## Search among crystals of space group R3m that contain sulfur for a target minimum direct gap

We have been working through 11 crystals of space group R3m that contain sulfur to find one with a minimum direct gap of 0.45 eV, within 0.04 eV, by calculating the minimum direct gap of each candidate in turn with LDA in CP2K. The mean nearest-neighbour distance of each candidate is known from earlier calculations and is listed in the table below.

```json
[
  {"candidate": "Sb2TeSeS", "mean nearest-neighbour distance (Å)": 2.82},
  {"candidate": "Zn3CdSe3S", "mean nearest-neighbour distance (Å)": 2.39},
  {"candidate": "Al4TeSe2S", "mean nearest-neighbour distance (Å)": 2.45},
  {"candidate": "Zn5Te4S", "mean nearest-neighbour distance (Å)": 2.51},
  {"candidate": "Ga4TeSe2S", "mean nearest-neighbour distance (Å)": 2.44},
  {"candidate": "InAs3Se3S3", "mean nearest-neighbour distance (Å)": 2.59},
  {"candidate": "Zn3CdHgS5", "mean nearest-neighbour distance (Å)": 2.35},
  {"candidate": "Zn5Se4S", "mean nearest-neighbour distance (Å)": 2.38},
  {"candidate": "In4TeSe2S", "mean nearest-neighbour distance (Å)": 2.65},
  {"candidate": "In4TeSeS2", "mean nearest-neighbour distance (Å)": 2.62},
  {"candidate": "YBiSe2S", "mean nearest-neighbour distance (Å)": 2.75}
]
```

The selection was guided by the trend seen earlier for crystals of space group R3m that contain sulfur, in which a larger mean nearest-neighbour distance mostly comes with a smaller minimum direct gap.

Our starting point was InAs3Se3S3, for which the calculation gave 0.23 eV.

This is too low, so we turned next to a crystal with a smaller mean nearest-neighbour distance, namely Zn5Te4S, whose mean nearest-neighbour distance is 2.51 Å. It gave 0.45 eV.

The search therefore stopped with this crystal as the one being looked for.